Among 14 crystals that contain oxygen, we looked for a crystal whose elastic constant C44 came to 105 GPa, to within 3 GPa, running PBE in VASP 6.6.1 for one candidate at a time. Here is the formation energy for each candidate, as known from earlier calculations.

\begin{tabular}{lrr}
\hline
candidate & structure & formation energy (eV/atom) \\
\hline
MgSnO3 & cubic perovskite & -1.48 \\
SrZrAl2O6 & P4/mmm & -2.93 \\
SiO2 & Fd-3m & -2.80 \\
ScInO3 & R3c & -2.52 \\
LiInAg6O4 & R-3m & -0.37 \\
ZnO & rock salt & -1.29 \\
SnO2 & I4\_1/amd & -1.59 \\
ZnCuO2 & P-4m2 & -0.88 \\
HfO2 & P4\_2/mnm & -3.55 \\
ZrHfPb2O6 & R3m & -2.55 \\
BaSr2Ti3O9 & P-3m1 & -3.13 \\
Li2TaNbO6 & P4mm & -2.61 \\
LiPbBO4 & I-4 & -1.69 \\
TiSnPb2O6 & P4/mmm & -1.82 \\
\hline
\end{tabular}

The choice was guided by earlier results for crystals that contain oxygen, where those with a higher formation energy mostly had a lower elastic constant C44.

Our first calculation was for ZnCuO2 and gave an elastic constant C44 of 46 GPa.

To bring the value up, the next pick had a lower formation energy. It was ZrHfPb2O6, whose formation energy was -2.55 eV/atom, and the result was 45 GPa.

Against the rule, ZrHfPb2O6 ended up further from the target, a reminder that formation energy was not everything. We carried on. Since the result was below the target, we moved to a lower formation energy and took HfO2 (-3.55 eV/atom), which gave 104 GPa.

That matched 105 GPa, which made this the crystal we had been after.